# Matching the estimated Vickers hardness to a target across crystals that contain antimony

One of 11 crystals that contain antimony is wanted whose estimated Vickers hardness is 3.5 GPa within 0.1 GPa. The estimated Vickers hardness comes from PET-OMat-S runs in UPET, one crystal per run. Previous calculations provide the volume per atom for each candidate, shown in the table.

```
candidate,structure,volume per atom (Å³)
Al4GaSb2As3,R3m,26.088
Al3GaIn2Sb6,P3m1,32.250
AlGa3Sb4,P-43m,30.081
GaInB6Sb8,Amm2,21.439
AlGa2Sb2As,Imm2,27.768
In6Sb3As2P,P3m1,32.479
AlGa4Sb5,Imm2,30.061
In5Sb3As2,I-4m2,33.694
AlGaIn2SbAs3,Pmm2,28.020
Ga7Sb2As2P3,R3m,24.182
AlGa5Sb6,R3,30.080
```

Guide for the choice: in earlier results for crystals that contain antimony, the estimated Vickers hardness was mostly lower where the volume per atom was larger. We start with AlGa5Sb6 and obtain 4.2 GPa. The result is above the target. We move to a larger volume per atom and take In6Sb3As2P (32.479 Å³), which gives 3.0 GPa. The linear estimate is a volume per atom of about 31.479 Å³. Of the remaining candidates, Al3GaIn2Sb6 comes closest with 32.250 Å³, and it gives 3.5 GPa. This crystal is the one sought, and the search ends here.